## Locating a target formation energy among crystals that contain zirconium

Here the task is to find, among 14 crystals that contain zirconium, a crystal with a formation energy of −1.082 eV/atom, within 0.100 eV/atom. The formation energy is calculated in MACE with MACE-MPA-0, candidate by candidate.

From earlier calculations, the volumes per atom of the candidates are as follows.

\begin{tabular}{lr}
\hline
candidate & volume per atom (Å³) \\
\hline
Zr3TiO8 (P2/m) & 12.651 \\
BaZrAl4Si4 (P2/m) & 20.878 \\
Zr2Hf3CN4 (R3m) & 12.018 \\
Zr3SiO8 (Immm) & 11.918 \\
BaSrZrHfO6 (P4/mmm) & 14.812 \\
Li4ZrTiO6 (C2) & 9.699 \\
ZrHfO4 (P2\_1/c) & 13.032 \\
ZrNi4Cu (F-43m) & 12.865 \\
YbZrSi2 (Amm2) & 19.602 \\
Zr3HfO8 (I-42m) & 11.656 \\
ZrSiGe (F222) & 17.120 \\
Zr2TiNbO8 (C2/m) & 12.444 \\
ZrNi2PtSi4 (Pm) & 14.745 \\
La2ZrZnO6 (R-3) & 13.750 \\
\hline
\end{tabular}

For crystals that contain zirconium, previous results indicate that the formation energy is mostly higher where the volume per atom is larger. The search uses this to select candidates.

The calculation for the first candidate, ZrNi2PtSi4, yields −0.497 eV/atom. Too high a result calls for a smaller volume per atom. The choice falls on ZrHfO4, whose volume per atom is 13.032 Å³, and it gives −3.597 eV/atom. The result is too low. The next candidate therefore has a larger volume per atom: La2ZrZnO6, at 13.750 Å³, which gives −3.131 eV/atom. After three runs, the search closes without a crystal of the required kind. The rule applied throughout, together with the values obtained, points to a volume per atom between 13.750 Å³ and 14.745 Å³, yet no remaining candidate lies in that range. Of the computed crystals, ZrNi2PtSi4 comes nearest, with −0.497 eV/atom.